This search determines the strain along a shortest lattice vector under uniaxial stress that brings the electron affinity of BiSbTe2Se (single layer) to 4.085 eV, within 0.020 eV. Calculations use HSE06@PBE and are performed in GPAW 26.7.0. Prior to these calculations, all structures were relaxed with PBEsol. Runs are available only at the following settings: -3, -1.5, 0, +1.5 and +3 %.

The first run is made at −3 % and gives 4.008 eV. First run: boundary setting, value too low. Consequently only one direction is open. The next run, with −1.5 %, returns 4.072 eV. This meets the target within the tolerance, which concludes the search.